The question is which of 11 crystals of space group Pm has an effective hole mass of 0.42 mₑ, within 0.05 mₑ. The effective hole mass is calculated for one candidate at a time with rev-vdW-DF2 in VASP.

For each candidate, band gap is already known from earlier calculations and is listed here:

| candidate | band gap (eV) |
|---|---|
| Sb3As5Se12 | 0.4 |
| Ge8Te4Se3S | 0.3 |
| Ga4In4Se7S | 0.4 |
| Ge3SnTe2S2 | 0.5 |
| Ge7SnTeSe5S2 | 0.6 |
| WSiAs2O8 | 2.1 |
| WSiP2O8 | 1.0 |
| WSiSb2O8 | 2.0 |
| W4Te3Se5 | 0.8 |
| Ge7SnSe5S3 | 0.8 |
| Ag2C2SN2O | 2.0 |

Earlier results for crystals of space group Pm indicate that those with a larger band gap mostly have a larger effective hole mass, and the choice was guided by this. A first calculation for Ge3SnTe2S2 yields 0.69 mₑ. Too high a value is obtained, so the search moves to a smaller band gap. Ge8Te4Se3S, at 0.3 eV, gives 0.27 mₑ. The value is too low. A candidate with a larger band gap, Sb3As5Se12 at 0.4 eV, was calculated next and yields 0.43 mₑ. This is therefore the crystal that was being looked for, with the target of 0.42 mₑ met within tolerance.